**Finding the share of Sb replaced by Bi at which GaSb (zinc blende) reaches a given mean nearest-neighbour distance**

Question: which share of Sb replaced by Bi gives GaSb (zinc blende) a mean nearest-neighbour distance of 2.6926 Å, to within 0.0050 Å? Runs with the unnamed code at the r2SCAN level settle it. Runs are available only at 0, 25, 50, 75 and 100 %.

At 25 %, the starting value is 2.6728 Å. That is too low, and one run does not show which way to go, so a second run follows at 0 %. It gives 2.6554 Å. A straight line through the last two runs reaches the target near 53 %. The nearest available setting, 50 %, gives 2.6895 Å. That is within tolerance, so no further run is needed. The search took three runs.

The table lists every run above in order.

| share replaced (%) | mean nearest-neighbour distance (Å) |
|---|---|
| 25 | 2.6728 |
| 0 | 2.6554 |
| 50 | 2.6895 |